Goal: among 14 crystals of space group F-43m, find one with a band gap of 1.68 eV, within 0.20 eV. Band gap is calculated one candidate at a time with HSEsol in VASP. These calculations start from structures relaxed with PBEsol. The table lists the known mean atomic mass of each candidate.

<table>
<tr><th>candidate</th><th>mean atomic mass (u)</th></tr>
<tr><td>SnSiO4</td><td>35.1</td></tr>
<tr><td>Mg4ZrSnO8</td><td>31.1</td></tr>
<tr><td>SrMgHfTiO6</td><td>43.4</td></tr>
<tr><td>KLaHfPbO6</td><td>66.0</td></tr>
<tr><td>CsKNiF6</td><td>38.3</td></tr>
<tr><td>Lu4MgHgS8</td><td>84.4</td></tr>
<tr><td>Mg4SiSnO8</td><td>26.6</td></tr>
<tr><td>SiGeO4</td><td>27.5</td></tr>
<tr><td>CsKPtF6</td><td>53.5</td></tr>
<tr><td>RbKNiF6</td><td>33.0</td></tr>
<tr><td>InMo4Se8</td><td>87.0</td></tr>
<tr><td>ZrSiO4</td><td>30.6</td></tr>
<tr><td>SiCO4</td><td>17.3</td></tr>
<tr><td>CsKPdF6</td><td>43.6</td></tr>
</table>

The choice follows a trend seen before in crystals of space group F-43m. A higher mean atomic mass there mostly means a smaller band gap.

The first crystal calculated is SiCO4, with a band gap of 7.59 eV. Result too high. Next candidate InMo4Se8, mean atomic mass 87.0 u, higher than before. Result 0.00 eV. The last two points, joined by a straight line, reach the target at mean atomic mass ≈ 71.6 u. Next KLaHfPbO6 (66.0 u): 4.34 eV. Straight-line estimate for mean atomic mass: 78.9 u. Of the remaining crystals, Lu4MgHgS8 (84.4 u) comes closest. Result 1.75 eV. Target met. This crystal ends the search after four runs.